The aim here is a static permittivity of 36.9 for LiNbO3 (R3c), to within 0.1, by adjusting the strain along [1-100] under uniaxial stress. Each trial is a calculation with PBEsol in the unnamed code. Only the following settings can be computed: -3, -2, -1 and 0 %.

The search opens at 0 %, with a result of 38.6. The first run already used a setting at one end of the available range, and its result came out too high. That leaves only settings on one side to try, so the next run uses -2 %. It gives 36.9. This result is within the tolerance, which brings the search to an end.